**Searching among crystals of two elements for a target minimum direct gap**

Which of 9 crystals of two elements has a minimum direct gap of 1.74 eV, within 0.20 eV? The minimum direct gap is calculated for one candidate at a time, with PBEsol+D3(BJ) in SIESTA 5.4.2. Before the present calculations, all structures were relaxed with PBE. For all candidates, the mean atomic mass is known in advance:

| candidate | mean atomic mass (u) |
|---|---|
| HgTe (P3_121) | 164.09 |
| Al2O3 (Pna2_1) | 20.39 |
| ZnS (P6_3mc) | 48.72 |
| ZnS (R3m) | 48.72 |
| AlN (wurtzite) | 20.49 |
| AlAs (zinc blende) | 50.95 |
| Al2O3 (R-3) | 20.39 |
| SiC (R3m) | 20.05 |
| CdTe (zinc blende) | 120.00 |

Since earlier results for crystals of two elements show that a higher mean atomic mass mostly comes with a smaller minimum direct gap, the candidates are chosen with this in mind.

1. We begin with HgTe, which gives 0.65 eV.
2. The result falls short of the target. The next candidate therefore has a lower mean atomic mass: AlAs (50.95 u), which gives 1.82 eV.

The result falls within the tolerance, and the search among the crystals stops here after two runs.